Among 13 crystals that contain sulfur, we look for a maximum zone-centre phonon frequency without LO shift of 437.2 cm⁻¹. A deviation of up to 7.0 cm⁻¹ is accepted. Candidates are calculated one by one with SevenNet-0+D3(BJ), using SevenNet 0.13.0.

We already know the mean nearest-neighbour distance of every candidate from earlier calculations. Here they are.

| candidate | structure | mean nearest-neighbour distance (Å) |
|---|---|---|
| InS | C2/m | 2.57 |
| Ga4SeS3 | Cm | 2.36 |
| Ga2SeS | R3m | 2.40 |
| Bi3SbS6 | R3m | 2.76 |
| NaSbS3 | R3c | 2.50 |
| Zr2TiVS8 | P-3m1 | 2.48 |
| CdHg4S5 | I-4m2 | 2.56 |
| KLiS2 | P3m1 | 2.53 |
| Ga2In2Se3S | P3m1 | 2.54 |
| ZnAl2S4 | spinel | 2.34 |
| ZrSnS4 | P2/m | 2.57 |
| In4Te2SeS | P3m1 | 2.72 |
| Hf3Se2S4 | P-3m1 | 2.57 |

Earlier results for crystals that contain sulfur show that a larger mean nearest-neighbour distance mostly goes with a lower maximum zone-centre phonon frequency without LO shift. This guides the choice.

The search begins with In4Te2SeS, which gives 225.2 cm⁻¹. Since the result is too low, we choose a crystal with a smaller mean nearest-neighbour distance. This is Ga4SeS3, at 2.36 Å. Its result is 323.7 cm⁻¹. Too low. We move to a smaller mean nearest-neighbour distance and pick ZnAl2S4, whose mean nearest-neighbour distance is 2.34 Å. This gives 440.3 cm⁻¹. That matches the target. The search stops here.